### The density across crystals that contain silicon and how to hit a target

To find which of 13 crystals that contain silicon has a density of 6.4 g/cm³ within 0.2 g/cm³, we run SevenNet-0 calculations in SevenNet, one candidate at a time.

The candidates and their known mean atomic mass are as follows.

| candidate | structure | mean atomic mass (u) |
|---|---|---|
| Ni3IrSi2Ge2 | I4mm | 71.22 |
| NiPtRu2Si4 | Pm | 71.03 |
| Si2GeC | I-42d | 35.20 |
| Mn2SiGe | P2_1 | 52.65 |
| CrWSi4 | Cmmm | 58.03 |
| V6SiGe | Pm-3 | 50.80 |
| Ti2CoPtSi2 | P2_1/m | 67.65 |
| Zn2SiSnAs4 | Ama2 | 72.16 |
| Y2Si3As4O3 | P-42_1m | 50.81 |
| TiNbSiGe | Pm | 60.37 |
| VSiGe | I4mm | 50.55 |
| Si3Sn2C5 | P3m1 | 38.17 |
| PdSi | P4/nmm | 67.25 |

Among crystals that contain silicon, earlier results indicate that the mean atomic mass and the density tend to rise together. This is used to guide the choice.

1. Our first calculation, for VSiGe, yields 6.1 g/cm³.
2. The last result is too low, which points to a crystal with a higher mean atomic mass. For Y2Si3As4O3, with 50.81 u, we get 4.1 g/cm³.
3. The outcome for Y2Si3As4O3 runs against the rule of thumb, so the mean atomic mass cannot be all that matters. We proceed with the remaining candidates. With the result below the target, we try Ti2CoPtSi2, whose mean atomic mass of 67.65 u is higher. Its result is 8.0 g/cm³.
4. A linear estimate through the two most recent results gives a mean atomic mass of about 60.74 u. Of the candidates still available, TiNbSiGe lies nearest at 60.37 u, and its result is 6.3 g/cm³.

This crystal fits the target of 6.4 g/cm³, which ends the search.